Out of 14 crystals that contain indium, we want the one with a minimum direct gap of 1.07 eV within 0.10 eV. The minimum direct gap comes from AM05 calculations in VASP 6.6.1, done candidate by candidate.

Below is the mean atomic mass of each candidate, known before the search starts.

| candidate | mean atomic mass (u) |
|---|---|
| Sc2AlIn2N5 (R-3m) | 41.66 |
| ScAl2InN4 (P2/m) | 33.72 |
| ScAlInN3 (P3m1) | 38.13 |
| ScAl2InN4 (P4/mmm) | 33.72 |
| AlGa2InO6 (R3) | 37.72 |
| InTlSeS (R3m) | 107.56 |
| InAgGeSe4 (I-4) | 87.31 |
| AlIn2N3 (P3m1) | 49.77 |
| GaInCu2O4 (P-3m1) | 46.95 |
| GaIn4N5 (R-3m) | 59.90 |
| InPb2SbO6 (P4/mmm) | 74.70 |
| Zn3GaInO6 (R3m) | 43.33 |
| NbInPb2O6 (Amm2) | 71.81 |
| In3AsP2 (P3m1) | 80.22 |

Earlier results for crystals that contain indium show that those with a higher mean atomic mass mostly have a smaller minimum direct gap. We use this to guide the choice among the candidates.

For AlIn2N3, the first candidate, the minimum direct gap is 0.38 eV. The result is below the target. We move to a lower mean atomic mass and pick ScAl2InN4 (P2/m) (33.72 u), which gives 1.86 eV. From the two latest results, a straight line gives a mean atomic mass of roughly 42.29 u. Among those left, Sc2AlIn2N5 is nearest with 41.66 u, and its result is 1.90 eV. With Sc2AlIn2N5 we went further from the target instead of closer. The mean atomic mass clearly does not decide everything, but we continue. To bring the value down we choose a higher mean atomic mass: GaInCu2O4 has 46.95 u and gives 1.01 eV. The result lies within the tolerance, so this crystal is the one we wanted.